This entry determines the strain along [001] under uniaxial stress at which MgO (rock salt) attains a volume per atom of 9.62 Å³, within a tolerance of 0.01 Å³. The calculations use rigid-ion Morse and were run in LAMMPS. The available settings are restricted to -1, 0, +1 and +2 %, and no intermediate values can be computed.

The initial run is made at 0 %. It gives 9.53 Å³. At this stage the result is too low. It is known that stretching a crystal usually gives it more volume, and the search therefore moves to +1 %, where the value is 9.58 Å³.

On a linear estimate from the preceding two runs, the target should be met near +1.8 %. The next run is at +2 %, the nearest setting available, and gives 9.62 Å³. This value lies within the tolerance, so no further runs are needed.

The following table gives all runs in the order in which they were made.

```
strain (%)  volume per atom (Å³)
0                           9.53
1                           9.58
2                           9.62
```